To find the biaxial strain in the (0001) plane that brings the in-plane stress of AuPd (R-3m) to -1.2 GPa, within a tolerance of 0.3 GPa, a sequence of PBEsol calculations was run with GPAW. Only the settings -1, -0.5, +0.5 and +1 % are accessible to the calculations, which restricts the comparison to these points.

At +0.5 %, the initial calculation yields 1.2 GPa.
The result so far was too high, and since more stretching needs more tensile stress, the next run used -0.5 %, which gave -1.3 GPa.
Since this meets the target of -1.2 GPa within the tolerance, the search ended here, having required two runs in all.
Exactly -1.2 GPa would, by interpolation between the runs, be attained near -0.460 %.